Finding the biaxial strain in the (001) plane that gives CdTe (zinc blende) a chosen maximum zone-centre phonon frequency without LO shift

Our goal: tune the biaxial strain in the (001) plane until the maximum zone-centre phonon frequency without LO shift of CdTe (zinc blende) comes to 148.1 cm⁻¹, to within 0.4 cm⁻¹. Each run is a PBEsol calculation done in VASP. The list of possible settings is short: -2, -1, 0, +1 and +2 %. Nothing outside that list can be run.

A first run at 0 % gives 141.6 cm⁻¹.

The value is below the target, and one point doesn't show us the direction. A second run at +1 % gives 140.6 cm⁻¹.

The last step took us further from the target, so we switch sides and run at -1 %. The result is 144.7 cm⁻¹.

From the last two runs, a linear estimate says about -2.7 %. We go to -2 %, as close as we can get, and the result is 147.8 cm⁻¹.

That is within the tolerance of the target, so the search ends here.